Among 11 crystals that contain tantalum, we look for one with a formation energy of −0.6646 eV/atom within 0.1000 eV/atom, calculating the formation energy with PBEsol in Quantum ESPRESSO for one candidate at a time. The mean atomic mass of each candidate is already known and appears in the following table.

```
candidate   structure  mean atomic mass (u)
Ba2TaBiO6        C2/m                  76.1
Ta6AlSiC4       P-6m2                  99.1
HfTi2TaO8        Cmmm                  48.6
TaMoC2           C2/m                  75.2
TiTaW2         P4/mmm                 149.1
TaNb7C4N4          C2                  58.5
TaV              Cmmm                 115.9
Sr2LaTaO6        Pmm2                  59.1
Mg4Ta2O9          P-3                  40.2
HfTaVN3          P3m1                  75.4
Ti3Ta2NbC6       P2/m                  55.9
```

Earlier results establish a rule that holds for crystals that contain tantalum: the mean atomic mass and the formation energy mostly rise together. This rule steers the search.

The first candidate is TiTaW2, and its formation energy comes out as −0.0146 eV/atom. To bring the result down, we take a crystal with a lower mean atomic mass, namely TaV at 115.9 u. Its result is 0.0887 eV/atom. The result for TaV moves away from the target, against the rule of thumb, so the mean atomic mass does not decide the matter on its own. We continue with Ta6AlSiC4, whose mean atomic mass is lower at 99.1 u, because the last result is too high. This yields −0.6338 eV/atom. The value lies within the tolerance, so this is the crystal in question and no further candidates need checking.